### Reaching a chosen lattice parameter a in MgSe (wurtzite) by adjusting pressure

Our aim is to tune the pressure until the lattice parameter a of MgSe (wurtzite) equals 4.2335 Å within 0.0070 Å, with every step computed using PBE in SIESTA. For this question we are restricted to runs at 0, 1.5, 3, 4.5 and 6 GPa.

The search opens with a run at 0 GPa, and the result is 4.2897 Å.
The result up to this point is too high. It is known that pressure usually shortens the lattice parameters, so the setting has to be shifted accordingly, and with 3 GPa the calculation gives 4.2114 Å.
A straight line through the last two runs reaches the target at about 2.2 GPa. The nearest available setting is 1.5 GPa, and there the result is 4.2468 Å.
In the end, no setting qualifies. The target of 4.2335 Å falls between the results for the adjacent settings 1.5 GPa and 3 GPa, and both lie outside the tolerance. The closest result belongs to 1.5 GPa, namely 4.2468 Å, and linear interpolation between the two indicates that the target would be met at about 2.1 GPa.

The table below lists all of the runs described above, in the order in which they were made.

```
pressure (GPa)   a (Å)
0               4.2897
3               4.2114
1.5             4.2468
```